**A search over the share of Li replaced by Cd for a target bulk modulus of Li (fcc)**

For Li (fcc), the bulk modulus depends on the share of Li replaced by Cd. The aim is a bulk modulus of 38.3 GPa, within 1.0 GPa. We calculate it with PBE in VASP. The choice of setting is limited. A run can be made at 0, 25, 50 and 75 % only.

The first run, at 50 %, gives 30.9 GPa. So far the value is too low. To learn which way to go, we calculate at 25 % as well. This gives 22.6 GPa. A straight line through the two latest results suggests about 72 %. Since 75 % is the nearest setting, we run there. It gives 38.7 GPa. The target of 38.3 GPa is thus met. The search required three runs.